Using PBE in VASP 6.6.1, we look for the pressure that brings the density of YScTi2O6 (P3m1) to 4.834 g/cm³, with a tolerance of 0.009 g/cm³. The available settings are limited to 0, 1.5, 3, 4.5 and 6 GPa.

The first run, at 4.5 GPa, gives 4.883 g/cm³. Our current value is too high, and pressure raises the density. The search therefore moves to 1.5 GPa, which gives 4.789 g/cm³.

The last two runs, joined by a straight line, put the target at roughly 2.9 GPa. At 3 GPa, the closest setting to that, the result is 4.838 g/cm³. That is within the tolerance, so the search ends here.